A step-by-step search among crystals of space group Cc that contain sulfur for a target minimum direct gap

We have 12 crystals of space group Cc that contain sulfur. We want one with a minimum direct gap of 3.227 eV, give or take 0.080 eV. Each candidate is calculated separately with HSE06@PBE in GPAW. Before these calculations, the structures were relaxed. The method used for that step was PBE. Each candidate has a known mean atomic mass. The following table lists them.

| candidate | mean atomic mass (u) |
|---|---|
| Au2SiS3 | 86.37 |
| Au2SnS3 | 101.47 |
| In2S3 | 65.16 |
| AlAgSeS | 61.47 |
| Na2In2GeS6 | 49.15 |
| SrAgAsS3 | 61.10 |
| AgHgAsS3 | 79.93 |
| BaSeS | 82.79 |
| BaLiB3S6 | 33.55 |
| Au2PbS3 | 116.22 |
| HfAu2S3 | 111.44 |
| Al2S3 | 30.03 |

The mean atomic mass is a good guide here. For crystals of space group Cc that contain sulfur, earlier results show that a higher mean atomic mass mostly means a smaller minimum direct gap. We choose candidates with this in mind. Let us begin with In2S3. Its minimum direct gap is 1.943 eV. This falls short of the target. Next we look for a lower mean atomic mass. We take Al2S3, whose mean atomic mass is 30.03 u. It yields 3.917 eV. By a straight line through the last two points, the target lies near 42.31 u in mean atomic mass. Na2In2GeS6 (49.15 u) is nearest and gives 3.250 eV. This is the crystal we were looking for. The search stops here.